Computational screening of crystals of space group P-43m by volume per atom

Using VASP with PBE, volume per atom is calculated candidate by candidate to find which of 10 crystals of space group P-43m reaches 25.1 Å³ within 0.5 Å³. For every candidate, mean atomic mass is known in advance:

| candidate | mean atomic mass (u) |
|---|---|
| Na3Li4AgS4 | 27.7 |
| Ga4Sb3P | 84.4 |
| Ca4MgGe4Pb3 | 91.4 |
| Ga4As3P | 66.8 |
| NaLi4Ag3Se4 | 57.5 |
| Sc3BePS4 | 33.7 |
| Ga4Bi3P | 117.1 |
| Si4Ge3C | 42.8 |
| NaAg3I4 | 106.8 |
| Zn4TeO3 | 54.6 |

For crystals of space group P-43m, earlier results show that a higher mean atomic mass mostly goes with a larger volume per atom. This trend guides the choice of the next candidate.

1. Starting with Zn4TeO3 yields 15.8 Å³.
2. A higher mean atomic mass is needed, and Ca4MgGe4Pb3 (91.4 u) is calculated next, returning 29.7 Å³.
3. Next comes Ga4Sb3P, whose mean atomic mass of 84.4 u is closest to the linear estimate of 79.2 u. Its result is 27.5 Å³.
4. The linear estimate for mean atomic mass is about 76.8 u. Of the remaining candidates, Ga4As3P (66.8 u) is nearest and returns 23.0 Å³.

The search concluded without a match. Based on the results obtained and the rule guiding the selection, the desired crystal should have a mean atomic mass between 66.8 u and 84.4 u, yet none of the remaining untried candidates falls within this range. The closest computed value, 23.0 Å³, was found for Ga4As3P.